To find the biaxial strain in the (001) plane that brings the minimum optical phonon frequency of Ni3Pt (Cu3Au type) to 142.6 cm⁻¹, within a tolerance of 0.5 cm⁻¹, a sequence of PET-OMat-S calculations was run with UPET 0.3.1. Because runs can be performed only at 0, +0.5, +1 and +1.5 %, the discussion that follows is confined to these settings.

A calculation at 0 % provides the starting value of 152.9 cm⁻¹. A value that is too high at the very end of the range leaves only the settings on one side to be tried, and the search accordingly moved to +1 %, where the result was 147.0 cm⁻¹.

Linear estimation from the two most recent results places the target near +1.75 %. The closest setting on offer is +1.5 %, where the result is 142.8 cm⁻¹. This lies within the tolerance, and the search ended there.